# Finding a target maximum zone-centre phonon frequency without LO shift among crystals of space group P-3m1

Finding which of the 9 crystals of space group P-3m1 has a maximum zone-centre phonon frequency without LO shift of 1107.51 cm⁻¹, within 20.00 cm⁻¹, meant calculating the candidates one after the other, which I did with PBEsol in Quantum ESPRESSO. The following table gives the mean nearest-neighbour distance of all the candidates, as found in earlier calculations.

<table>
<tr><th>candidate</th><th>mean nearest-neighbour distance (Å)</th></tr>
<tr><td>CsAu3Se2</td><td>2.655</td></tr>
<tr><td>CaMg2Sb2</td><td>2.916</td></tr>
<tr><td>CaMg2Bi2</td><td>2.989</td></tr>
<tr><td>MgBe2P2</td><td>2.289</td></tr>
<tr><td>ScInN2</td><td>2.268</td></tr>
<tr><td>Ba2SrSi6</td><td>2.679</td></tr>
<tr><td>SrCa2Se3</td><td>2.971</td></tr>
<tr><td>CaMg2As2</td><td>2.721</td></tr>
<tr><td>K2BaMgP2O8</td><td>1.830</td></tr>
</table>

Earlier results for crystals of space group P-3m1 show that those with a larger mean nearest-neighbour distance mostly have a lower maximum zone-centre phonon frequency without LO shift, and I used this to guide the choice. The search began with Ba2SrSi6, at 419.54 cm⁻¹. That is too low, so next I took a crystal with a smaller mean nearest-neighbour distance: K2BaMgP2O8, whose mean nearest-neighbour distance is 1.830 Å. It gave 1101.13 cm⁻¹. This is therefore the crystal the search was meant to find, reached after two runs.